**Searching crystals with the zinc-blende structure for a target elastic constant C12**

We search 8 crystals with the zinc-blende structure for one with an elastic constant C12 of 125.39 GPa, within 3.00 GPa. Each candidate is calculated in turn with PW91 in VASP.

From earlier calculations, the candidates have the following mean nearest-neighbour distances.

| candidate | mean nearest-neighbour distance (Å) |
|---|---|
| CuCl | 2.347 |
| GaAs | 2.489 |
| BAs | 2.087 |
| AlAs | 2.481 |
| AlN | 1.905 |
| HgS | 2.600 |
| InAs | 2.679 |
| SiC | 1.897 |

Among crystals with the zinc-blende structure, a larger mean nearest-neighbour distance has in earlier results mostly gone with a lower elastic constant C12, and we use this to pick the next candidate. The first candidate is GaAs, and its elastic constant C12 comes out as 41.99 GPa. That falls short. A crystal with a smaller mean nearest-neighbour distance is next, namely SiC at 1.897 Å, giving 126.11 GPa. This is the crystal we were after, which ends the search after two runs.